### Screening films that contain oxygen by ionisation energy

An ionisation energy of 6.729 eV is wanted, within 0.100 eV. The candidates are 12 films that contain oxygen. Each is calculated in turn, with PBEsol in GPAW with local orbitals. For each candidate, band gap has already been calculated. The results are given in the table.

| candidate | crystal structure | film | band gap (eV) |
|---|---|---|---|
| SiO2(100) | Pna2_1 | 5.1 Å | 6.2 |
| MgAs2O6(100) | P4_2/mnm | 8.9 Å | 1.6 |
| ZrGeO4(100) | C2/m | 16.9 Å | 3.2 |
| ZrO2(001) | P4_2/mnm | 8.1 Å | 2.8 |
| Cd5S3O2(110) | – | 10 Å, O at the surface | 0.7 |
| InAu3O2(0001) | R-3m | 6.8 Å | 0.7 |
| In2O3(0001) | R-3c | 9.7 Å | 1.4 |
| MgTa2O6(100) | P4_2/mnm | 4.7 Å | 3.2 |
| ZrTiO4(100) | Pmn2_1 | 3.9 Å | 4.1 |
| ZrHfO4(100) | I-4m2 | 8.0 Å | 3.7 |
| SiGeO4(010) | Pc | 7.1 Å | 3.3 |
| InCu3O2(0001) | R-3m | 6.5 Å | 1.0 |

For films that contain oxygen, earlier results indicate that band gap and ionisation energy mostly rise together. The candidates are chosen with this in mind.

The first candidate is SiO2(100). Its ionisation energy comes out as 8.177 eV. The value is too high. The next candidate, ZrTiO4(100), has a smaller band gap (4.1 eV). For it, 7.542 eV is obtained. A linear estimate points to a band gap of about 1.4 eV. Among the remaining crystals, In2O3(0001) is closest (1.4 eV). For it, 6.726 eV is found. The target of 6.729 eV is met by this crystal. The search stops here.